### A worked search: effective hole mass across crystals of three elements

The task is to find a crystal with an effective hole mass of 1.40 mₑ among 11 crystals of three elements. A result within 0.05 mₑ counts. We run PBE+D4 in CP2K 2026.2, one candidate at a time. From earlier calculations, we have the following values of band gap.

```
candidate  structure  band gap (eV)
MgZnSe2          R3m            1.5
Rb3NaBr4       Pm-3m            3.7
LiAlO2          R-3m            6.4
In2SeS         P-6m2            0.4
InSbSe3          R3m            0.4
GaInSe2       P6_3mc            0.4
La2Se2S        P-6m2            1.0
In5AsP4        I-4m2            0.3
MgZn2Se3       I-4m2            1.6
In2SeS         P-3m1            0.5
ZnHgS2         P-4m2            0.5
```

In earlier results for crystals of three elements, band gap and effective hole mass mostly rise together. So we pick candidates by their band gap.

The first candidate is ZnHgS2. Its effective hole mass comes out at 0.17 mₑ. Since the value is too low, a crystal with a larger band gap is chosen next. This is Rb3NaBr4, with 3.7 eV, and it gives 1.37 mₑ. That is our crystal. In total we made two runs.